Goal: find, among 11 films that contain tantalum, a crystal whose maximum atomic spin moment is 0.37 μB within 0.05 μB. Calculations use PBE in GPAW 26.7.0, one candidate at a time. Earlier calculations already give the density of states near the Fermi level of every candidate, listed below.

```
candidate           crystal structure                     film  DOS within 0.2 eV of the Fermi level (states/eV per atom)
TiTaO4(100)                     I-4m2                    7.9 Å                                                       0.42
TaNi2Cu3(111)                       –  13 Å, Ta at the surface                                                       0.87
Ti4Ta2Ni3(111)                      –  10 Å, Ta at the surface                                                       1.62
TaNi2Pd2Si2Ge(010)                  –  12 Å, Ta at the surface                                                       0.59
TiTa(110)                           –   9 Å, Ti at the surface                                                       1.72
TaFeN2(11-20)                   P-6m2                    7.4 Å                                                       0.56
Ta5V2N7(11-20)                      –   10 Å, V at the surface                                                       0.27
Ti2Ta3W5(010)                       –  12 Å, Ti at the surface                                                       1.19
TaMnSi4(100)                     C2/m                    3.9 Å                                                       0.75
Ti9Ta2(10-10)                       –  14 Å, Ta at the surface                                                       1.20
HfTi2TaSi4(010)                     –  10 Å, Ta at the surface                                                       0.68
```

Earlier results for films that contain tantalum show that those with a higher density of states near the Fermi level mostly have a smaller maximum atomic spin moment. This guides the choice among the candidates.

For Ti2Ta3W5(010), the first candidate, the calculated maximum atomic spin moment is 0.08 μB. The result lies below the target, so the search moves to a lower density of states near the Fermi level. TaNi2Cu3(111), at 0.87 states/eV per atom, gives 0.39 μB. Close enough to 0.37 μB. This crystal is the one, found after two runs.